**Finding a crystal with a given bulk modulus among crystals that contain magnesium**

We had 11 crystals that contain magnesium and wanted one with a bulk modulus of 151.60 GPa, give or take 4.00 GPa. Each candidate took its own MACE-MPA-0 calculation in MACE 0.3.16, one after the other. Here is the mean nearest-neighbour distance for each candidate, as known from earlier calculations.

```
candidate     structure  mean nearest-neighbour distance (Å)
Mg2Hg2SeS3          R3m                                 2.52
MgGa2O4             R3m                                 1.96
Mg4Se3S           Pm-3m                                 2.72
Mg3Al2SnO8           Cm                                 1.94
Mg3CdO4              Pm                                 2.01
Ca4Mg7Zn           Amm2                                 3.18
Mg2Pb3SeS4          R3m                                 2.82
Mg4TeSe2S         I-42m                                 2.56
Mg2AlInP2O10       P2_1                                 1.68
Mg4ZnCdO6            P1                                 2.00
MgFeS2O8           Amm2                                 1.58
```

The choice was guided by earlier results for crystals that contain magnesium, where those with a larger mean nearest-neighbour distance mostly had a lower bulk modulus.

We started with Ca4Mg7Zn, which gave 31.20 GPa.

To bring the value up, the next pick had a smaller mean nearest-neighbour distance. It was MgGa2O4, whose mean nearest-neighbour distance was 1.96 Å, and the result was 159.18 GPa.

Joining the last two results with a straight line, we put the target at a mean nearest-neighbour distance of roughly 2.03 Å. We took Mg3CdO4, the closest one left at 2.01 Å, and got 97.30 GPa.

It was too low, so we went for a crystal with a smaller mean nearest-neighbour distance. That was Mg4ZnCdO6, at 2.00 Å, and it came out at 106.51 GPa.

Here is how this one ended. We were aiming for 151.60 GPa, and by then the results and the search rule had narrowed the mean nearest-neighbour distance to the range from 1.96 Å to 2.00 Å. None of the candidates still untried fell inside it, so the search stopped. The closest value came from MgGa2O4, with 159.18 GPa.